# Searching crystals of space group Pnma for a wanted formation energy

We look for a formation energy of -0.908 eV/atom, within 0.030 eV/atom, among 10 crystals of space group Pnma. The formation energy is calculated with PET-OMat-S in UPET 0.3.1, one candidate at a time.

From earlier calculations, each candidate has a known mean nearest-neighbour distance. The table collects them.

| candidate | mean nearest-neighbour distance (Å) |
|---|---|
| IrGe | 2.51 |
| Ni2Ge | 2.39 |
| Co2P | 2.18 |
| NiGe | 2.36 |
| PdSn | 2.71 |
| CsSnBr3 | 3.09 |
| PdGe | 2.52 |
| Sr3AsN | 2.73 |
| PtGe | 2.51 |
| NiS2 | 2.18 |

Earlier results for crystals of space group Pnma link the two properties the opposite way: a larger mean nearest-neighbour distance mostly comes with a lower formation energy. This holds for crystals of space group Pnma, and we use it to guide the choice.

We begin with IrGe and get -0.321 eV/atom. That is too high. So next we pick a crystal with a larger mean nearest-neighbour distance: Sr3AsN, at 2.73 Å. It gives -0.921 eV/atom. It meets the target within the tolerance. We have found our crystal.